**Crystals that contain bismuth screened by Young's modulus**

The question was which of 12 crystals that contain bismuth had a Young's modulus of 44.1 GPa, within 7.0 GPa. It was answered by PBE calculations in VASP, one candidate after another.

The table below lists the formation energy of the candidates, taken from earlier calculations.

| candidate | formation energy (eV/atom) |
|---|---|
| TaSi2BiO8 (I-4m2) | -2.3601 |
| BaLiBi (P-6m2) | -0.7989 |
| TlBi2 (P6/mmm) | -0.0128 |
| Sr2MgBiO6 (Fm-3m) | -1.9571 |
| NbBiO4 (P2/c) | -2.1496 |
| RuBiO3 (R3c) | -0.9291 |
| BiSb7 (R3m) | 0.0055 |
| Sc2BiN3 (Immm) | -0.8831 |
| NiPdBi2 (P-3m1) | -0.1601 |
| Li2NbBiO6 (R-3) | -1.8937 |
| K2NbBiO6 (Fm-3m) | -1.8177 |
| Bi4PClO4 (C2/m) | -0.9204 |

Earlier results for crystals that contain bismuth showed that those with a higher formation energy mostly had a lower Young's modulus. This guided the choice of candidates. The search started from NiPdBi2, which gave 79.2 GPa. Since the value was too high, BiSb7 was calculated next, as its formation energy of 0.0055 eV/atom was higher. The result was 50.7 GPa. With this, the crystal matching 44.1 GPa had been found, after two runs.